We searched 10 crystals of four elements for a crystal whose formation energy equals -1.74 eV/atom to within 0.06 eV/atom, calculating one candidate at a time with LDA in SIESTA 5.4.2. Earlier calculations had given the mean nearest-neighbour distance of every candidate. These values are collected in the following table.

```
candidate     structure  mean nearest-neighbour distance (Å)
Na2MgZnAs2        P-4m2                                 2.72
HfTiCN              R3m                                 2.17
CdSnAsP      I2_12_12_1                                 2.55
Ni3IrSi2Ge2          Pm                                 2.31
Li2TaNbO6            R3                                 1.92
NbW2MoS8          P-6m2                                 2.41
Cd2PbTe2Se         Imm2                                 2.76
Mg2CdSe2S        Cmc2_1                                 2.49
W3MoTe3Se5         P3m1                                 2.60
WMoSi2Ge2          Amm2                                 2.61
```

Among crystals of four elements, earlier results showed that the formation energy was mostly higher where the mean nearest-neighbour distance was larger, and candidates were chosen accordingly.

The initial candidate, Li2TaNbO6, gave a formation energy of -3.13 eV/atom. The next candidate, NbW2MoS8, was chosen for its larger mean nearest-neighbour distance of 2.41 Å, because the previous value was too low. It gave -1.18 eV/atom. The straight line through the previous two results reached the target at a mean nearest-neighbour distance of about 2.27 Å. Among those left, Ni3IrSi2Ge2 was nearest, at 2.31 Å, and its result was -0.47 eV/atom. The result of Ni3IrSi2Ge2 did not follow the expected trend and moved away from the target. This indicated that the mean nearest-neighbour distance did not account for everything, and the search proceeded. The next candidate, HfTiCN, was chosen for its smaller mean nearest-neighbour distance of 2.17 Å, because the previous value was too high. It gave -1.74 eV/atom. This matched the target of -1.74 eV/atom within the tolerance, so this crystal was the one being looked for.